### Screening crystals of four elements for a target effective electron mass

To find a crystal among 13 crystals of four elements whose effective electron mass equals 1.88 mₑ within 0.07 mₑ, we calculated the effective electron mass candidate by candidate using rVV10 in Quantum ESPRESSO.

Earlier calculations provide the minimum direct gap for each candidate, and these values are collected in the following table.

\begin{tabular}{lr}
\hline
candidate & minimum direct gap (eV) \\
\hline
PbAs2Te2O2 (R-3m) & 0.51 \\
SnBiSbS4 (R3m) & 0.48 \\
CaCdC2O6 (R-3) & 4.04 \\
Pb4TeSeS2 (Pm) & 0.43 \\
CaMgC2O6 (R-3) & 5.42 \\
Al4TeSeS2 (P3m1) & 1.02 \\
InB2PN2 (Cm) & 1.57 \\
CdPbPF (P4/nmm) & 0.98 \\
Sc2Ge2Se2S3 (P3m1) & 0.99 \\
PH13C16O2 (P-1) & 1.16 \\
MgZn2Sn3O6 (P3m1) & 0.92 \\
GeSnBi4Te8 (C2/m) & 0.40 \\
AlB2PN2 (Cm) & 1.65 \\
\hline
\end{tabular}

Earlier results for crystals of four elements link a larger minimum direct gap to a larger effective electron mass in most cases, and this tendency served as a guide in choosing among them.

The initial calculation, for MgZn2Sn3O6, gives 0.66 mₑ.

This is below the target, so we turned to a crystal with a larger minimum direct gap, namely CaCdC2O6 (4.04 eV), which gives 0.78 mₑ.

As the value lies below the target, the search continued with CaMgC2O6, which has a larger minimum direct gap of 5.42 eV and gives 1.85 mₑ.

This crystal is therefore the one sought, and the search ended after three runs.